Below, 12 crystals of three elements are examined one at a time until one has a formation energy within 0.100 eV/atom of −0.652 eV/atom. Each formation energy is calculated with PBEsol in the unnamed code.

The mean nearest-neighbour distance of each candidate is known from earlier calculations and is listed below.

```
candidate          mean nearest-neighbour distance (Å)
In4Co7Au (P2/m)                                   2.55
VMoSi4 (Cmme)                                     2.55
Cu4AgSn (C2)                                      2.60
Hf2Nb2C3 (I4/mmm)                                 2.20
TaNbSe5 (P1)                                      2.50
HfTiAl4 (F-43m)                                   2.74
W3MoSi8 (P2/m)                                    2.59
Ga7As6P (R3)                                      2.42
Ag8SO3 (F-43m)                                    2.07
LuTaO4 (Cmc2_1)                                   1.99
Al5Ga3N8 (Pm)                                     1.90
Hf2SnO6 (C222)                                    1.93
```

Among crystals of three elements, a larger mean nearest-neighbour distance has mostly gone with a higher formation energy in earlier results. We use this to pick the next candidate.

1. We start with Hf2SnO6. Its formation energy is −2.560 eV/atom.
2. Too low. Moving to a larger mean nearest-neighbour distance, the search takes TaNbSe5, at 2.50 Å, which returns −0.478 eV/atom.
3. The last two results, joined by a straight line, suggest a mean nearest-neighbour distance of about 2.45 Å. Among those left, Ga7As6P (2.42 Å) is closest. The result is −0.328 eV/atom.
4. The result for Ga7As6P moved away from the target, against the rule of thumb, so the mean nearest-neighbour distance is not all that counts. The search continues. Since the result exceeds the target, the next choice is Hf2Nb2C3, whose mean nearest-neighbour distance of 2.20 Å is smaller. It yields −0.692 eV/atom.

This crystal meets the target of −0.652 eV/atom, and the search stops after four runs.